A target density of 6.84 g/cm³, with a tolerance of 0.01 g/cm³, is set for La2CuO4 (I4/mmm). The required biaxial strain in the (110) plane is located by calculations with PBE in SIESTA 5.4.2. No settings other than 0, +1.2, +2.4 and +3.6 % can be used for runs.

The initial calculation is performed at +1.2 % and yields 6.93 g/cm³. The value obtained so far is too high. Since stretching a crystal usually lowers its density, +3.6 % was run next, and 6.75 g/cm³ was obtained.

A linear estimate from the last two runs places the target at about +2.4 %. The run is made at +2.4 %, the nearest available setting, and gives 6.84 g/cm³. This lies within the tolerance of the target, and the search is stopped here.

The table below lists every run described above, in the order performed.

| strain (%) | density (g/cm³) |
|---|---|
| 1.2 | 6.93 |
| 3.6 | 6.75 |
| 2.4 | 6.84 |